This section seeks, among 15 crystals that contain iron, a crystal whose transverse speed of sound equals 2.45 km/s to within 0.07 km/s, with each candidate calculated in turn using PET-OMat-S as implemented in UPET 0.3.1.

For all candidates the mean atomic mass is known in advance, as the following table shows.

| candidate | mean atomic mass (u) |
|---|---|
| LiFePO4 (R-3) | 23 |
| MnFeCo (I4mm) | 57 |
| Sc2GaFe3 (P6_3/mmc) | 55 |
| MnFePt6 (Fm-3m) | 160 |
| LiFeS2 (C2/m) | 32 |
| BeFeNiSi (F-43m) | 38 |
| Cr3FeC4 (Pmmm) | 32 |
| Fe12CoNiPt2 (I4/mmm) | 74 |
| MnFe2Co (R3m) | 56 |
| Ti2FeNiSn2 (P-4m2) | 75 |
| MnFeGe4 (I422) | 67 |
| La2AlFeO6 (C2/m) | 46 |
| NbZn2Fe (P4/mmm) | 70 |
| AlFeBi2O6 (R-3) | 60 |
| V12FeCoNi2 (Fm-3) | 53 |

Previous results for crystals that contain iron suggest an opposing trend: where the mean atomic mass is higher, the transverse speed of sound is mostly lower, and the search draws on this. For the first candidate, Ti2FeNiSn2, the result is 2.35 km/s. With the value too low, the next choice is NbZn2Fe, which has a lower mean atomic mass of 70 u and gives 2.55 km/s. Since this is too high, a crystal with a higher mean atomic mass is taken next: Fe12CoNiPt2, with a mean atomic mass of 74 u, which gives 2.46 km/s. It follows that this is the crystal being looked for, found after three runs.